## Screening crystals that contain aluminium for a specified band gap

Calculations with PBE+D3(BJ) in Quantum ESPRESSO are used to find, among 15 crystals that contain aluminium, one whose band gap equals 1.15 eV within 0.10 eV. One candidate is calculated at a time. The crystal structures were relaxed beforehand with PBEsol. For every candidate, the mean atomic mass is available in advance, as shown here.

```
candidate,mean atomic mass (u)
AlIn2Sb2As (P3m1),96
Al6BiSbAs4 (C222),66
AlGaIn2S6 (P-6m2),52
AlInSe3 (R32),76
Al2AsP (P3m1),40
AlGaO3 (C2/m),29
Al3SbAs2 (I-4m2),59
AlInO3 (R32),38
Al3Ga2InP6 (Cm),43
Al2GaAs2P (P3m1),51
Al2InN3 (Cm),35
Al2S3 (Cc),30
AlN (P6_3/mmc),20
Al2SbAs (P3m1),63
AlCuSe2 (I-42d),62
```

Earlier results for crystals that contain aluminium show that those with a higher mean atomic mass mostly have a smaller band gap. This guides the choice of the next candidate.

Al6BiSbAs4 is taken first. Its band gap comes out as 0.91 eV. This result is too low. A crystal with a lower mean atomic mass is therefore next. This is AlCuSe2, with a mean atomic mass of 62 u. It gives 0.99 eV. Too low, so the search moves to a lower mean atomic mass. Al3SbAs2, with 59 u, gives 1.19 eV. With this result the target of 1.15 eV is met within the tolerance, and this crystal is therefore the answer.